At which strain along [100] under uniaxial stress does the volume per atom of Ba2YCu3O7 (Pmmm) reach 13.08 Å³, within 0.01 Å³? We answered this with calculations using PBEsol in VASP 6.6.1. Calculations are available only at 0, +1, +2 and +3 %, so the answer is limited to these settings.

Starting at +1 %, we obtain 12.99 Å³. Given that stretching a crystal usually gives it more volume, a value that is too low points toward +2 %, and the run there gave 13.03 Å³. A straight line through the last two runs reaches the target at about +3.3 %. The nearest available setting is +3 %, which gives 13.08 Å³. The target, 13.08 Å³, is thus reached within the tolerance after three runs, and the search ends.